**The maximum zone-centre phonon frequency without LO shift of ThSn3 (Cu3Au type) as a function of biaxial strain in the (001) plane**

The aim was to find the biaxial strain in the (001) plane at which the maximum zone-centre phonon frequency without LO shift of ThSn3 (Cu3Au type) came to 139.45 cm⁻¹, within 0.60 cm⁻¹. The runs used r2SCAN in VASP. Only a fixed set of settings was available for the simulations: -3, -2, -1 and 0 %.

The search began at 0 %, which gave 133.02 cm⁻¹. Since the first run, at one end of the settings, had landed too low, the remaining candidates all lay on one side of it. The calculation at -2 % followed and returned 139.22 cm⁻¹. That was close enough to 139.45 cm⁻¹, and the search ended after two runs.